Among 9 crystals of space group F-43m, one is to be found whose Fermi velocity equals 5.1 ×10⁵ m/s within a tolerance of 0.3 ×10⁵ m/s. The candidates are calculated one after another, with LDA in Quantum ESPRESSO 7.5.

The table below lists the volume per atom of the candidates, taken from earlier calculations.

| candidate | volume per atom (Å³) |
|---|---|
| Li2PtSb | 15.01 |
| LiAlPtSn | 15.57 |
| AlNiWMo | 13.76 |
| Li2InRh | 14.49 |
| Li2InAg | 16.19 |
| LiCdPtSn | 16.60 |
| TaAlWMo | 15.43 |
| LiAgPtSn | 15.80 |
| AlCuWMo | 14.08 |

Among crystals of space group F-43m, a larger volume per atom has mostly been found to go with a higher Fermi velocity. The choice of candidates is guided accordingly. The first candidate chosen is Li2PtSb. Its Fermi velocity is calculated as 8.4 ×10⁵ m/s. Since the result exceeds the target, the next candidate should have a smaller volume per atom. AlNiWMo is chosen (13.76 Å³), and 3.1 ×10⁵ m/s is obtained. A straight-line estimate gives a volume per atom of approximately 14.23 Å³ for the target. Of the candidates left, AlCuWMo lies nearest, at 14.08 Å³, and a value of 5.2 ×10⁵ m/s is found. This result is within the tolerance of the target, so the search among the crystals is complete.